Matching a target net spin moment per atom within a set of films with (010) faces that contain boron

Suppose we need a crystal with a net spin moment per atom of 0.42 μB, within 0.03 μB, and we have 11 films with (010) faces that contain boron to choose from. The net spin moment per atom is calculated with r2SCAN in the unnamed code, one candidate at a time. It is important to know that the atomic positions and cell shapes came from an earlier relaxation with PBEsol. Before we start, it helps to look at what earlier calculations tell us. The following table gives the density of states near the Fermi level for each candidate.

| candidate | crystal structure | film | DOS within 0.2 eV of the Fermi level (states/eV per atom) |
|---|---|---|---|
| Fe2Ni3PdB3(010) | – | 8 Å, Pd at the surface | 0.51 |
| FeNiB(010) | Ima2 | 10.0 Å | 0.46 |
| FeNiB2(010) | – | 7 Å, Fe at the surface | 0.39 |
| Mn2Fe3Ni5B10(010) | – | 7 Å, Mn at the surface | 0.43 |
| Fe3Co2Ni5B10(010) | – | 7 Å, Co at the surface | 0.44 |
| MnFe2Ni3B3(010) | – | 8 Å, Mn at the surface | 0.41 |
| Co3B(010) | Pnma | 9.8 Å | 0.71 |
| CoNiB(010) | Ima2 | 4.9 Å | 0.66 |
| Fe3Ni5Pd2B10(010) | – | 7 Å, Pd at the surface | 0.34 |
| Fe2CoNi3B3(010) | – | 8 Å, Co at the surface | 0.48 |
| FeNi3B4(010) | Amm2 | 7.1 Å | 0.35 |

We can let earlier results guide the search. Among films with (010) faces that contain boron, those with a higher density of states near the Fermi level have mostly also shown a larger net spin moment per atom.

Our first choice is Fe3Ni5Pd2B10(010). Its net spin moment per atom turns out to be 0.21 μB. Since the result is too low, the next candidate should have a higher density of states near the Fermi level. MnFe2Ni3B3(010), at 0.41 states/eV per atom, gives 1.02 μB. Estimate by straight line: density of states near the Fermi level ≈ 0.36 states/eV per atom. Next FeNi3B4(010) (0.35 states/eV per atom): 0.23 μB. A linear estimate from the last two results gives a density of states near the Fermi level of about 0.36 states/eV per atom. The closest remaining candidate is FeNiB2(010), at 0.39 states/eV per atom. The result is 0.43 μB. So this is the crystal we were looking for, with a result close enough to 0.42 μB. The search took four runs.